## Searching among crystals of space group Pm-3m that contain nitrogen for a wanted shear modulus

We search 14 crystals of space group Pm-3m that contain nitrogen for a shear modulus of 102.1 GPa, within 6.0 GPa, running PBEsol in VASP 6.6.1 for one candidate at a time. For each candidate, the mean nearest-neighbour distance from earlier calculations is listed here.

```
candidate  mean nearest-neighbour distance (Å)
Hf3TiN4                                   2.22
Ti3VN4                                    2.09
Sc3InN4                                   2.26
Sr3BiN                                    2.80
TiAl3N4                                   2.05
GaIn3N4                                   2.28
TiIn3N4                                   2.29
Mg3H3N                                    2.09
Ti4C3N                                    2.14
Y3CdN                                     2.58
Sc3NbN4                                   2.21
TiGa3N4                                   2.13
Fe3PdN                                    2.06
La3GaN4                                   2.55
```

For crystals of space group Pm-3m that contain nitrogen, earlier results show that the shear modulus is mostly lower where the mean nearest-neighbour distance is larger. We let this guide the search. Candidate one: Hf3TiN4. Result: 179.8 GPa. That result is too high, so a crystal with a larger mean nearest-neighbour distance comes next: La3GaN4, whose mean nearest-neighbour distance is 2.55 Å. It gives 43.6 GPa. The result is below the target, which points to a crystal with a smaller mean nearest-neighbour distance. For TiIn3N4, with a mean nearest-neighbour distance of 2.29 Å, the value obtained is 92.0 GPa. A linear estimate based on the last two results gives a mean nearest-neighbour distance of about 2.24 Å. The closest remaining candidate, Sc3InN4 with 2.26 Å, gives 139.8 GPa. The last value is too high. A larger mean nearest-neighbour distance points to GaIn3N4, at 2.28 Å, which gives 107.0 GPa. This crystal meets the target, and the search ends after five runs.